This section searches for the share of Cr replaced by Co that gives CrSBr (single layer) a net spin moment per atom of 0.621 μB, with a tolerance of 0.050 μB. All runs use PBE, as implemented in Quantum ESPRESSO. Calculations are available only at 0, 25, 50 and 75 %.

The search begins at 75 %, with a result of 0.250 μB. The value from the first run, at the end of the range, is too low. The search therefore continues on the one remaining side with 50 %, which yields 0.500 μB. The last step went in the right direction but not far enough, so the next run is at 0 %. It gives 1.000 μB. Since the results at 0 % and 50 % bracket the target, a run at 25 % follows. It gives 0.750 μB. Between the adjacent settings 25 % and 50 % the result crosses 0.621 μB, but neither run is within the tolerance. Of the two, 50 % comes closest with 0.500 μB. Interpolating linearly, the target would be reached near 38 %.

The table below lists all runs described above, in the order in which they were performed.

```
share replaced (%)  net moment per atom (μB)
75                                     0.250
50                                     0.500
0                                      1.000
25                                     0.750
```